This search looks for the biaxial strain in the (001) plane that gives Cu (fcc) a volume per atom of 11.410 Å³, within 0.008 Å³. All runs use PET-OMAD-S in UPET 0.3.1. The available settings are -1, 0, +1 and +2 %. No others can be run.

At 0 %, the first calculation gives 11.319 Å³. Current value: too low. Since stretching a crystal usually gives it more volume, the search moves toward +2 %. The run at +2 % gives 11.415 Å³. This lies within the tolerance. The search ends. By interpolation, the setting for exactly 11.410 Å³ is about +1.90 %.